**Data on crystals that contain cadmium: selection by effective electron mass**

A crystal with an effective electron mass of 1.682 mₑ, to within 0.030 mₑ, is to be found among 11 crystals that contain cadmium. Each candidate is calculated in turn with PBE in CP2K 2026.2. The geometries were taken from an earlier relaxation with PBEsol. The band gap of each candidate, known from earlier calculations, is listed in the following table.

| candidate | structure | band gap (eV) |
|---|---|---|
| MnCd2S3 | Imm2 | 0.6 |
| TiCdH2O4 | Pm | 2.4 |
| Mg3CdO4 | Pm | 1.7 |
| CdPbTe2 | Cm | 0.8 |
| ZnCdTeSe | P3m1 | 0.8 |
| MgZnCd2Te4 | P222_1 | 1.3 |
| Zn6CdHgS8 | P3m1 | 0.9 |
| CdS | P6_3mc | 1.2 |
| MgZn2CdO4 | P2/m | 0.6 |
| CdPbS2 | Cm | 1.2 |
| Cd5Te4S | R3m | 0.3 |

For crystals that contain cadmium, earlier results indicate that the band gap and the effective electron mass mostly rise together. Candidates were therefore chosen on this basis.

The first candidate is MgZn2CdO4, and its effective electron mass comes out as 0.190 mₑ. A crystal with a larger band gap is required, as the last value is too low. Mg3CdO4, whose band gap is 1.7 eV, yields 0.293 mₑ. Since the value is too low, a candidate with a larger band gap is chosen. TiCdH2O4 (2.4 eV) gives 1.698 mₑ. The target of 1.682 mₑ is matched within the tolerance by this crystal, and the search was closed after three runs.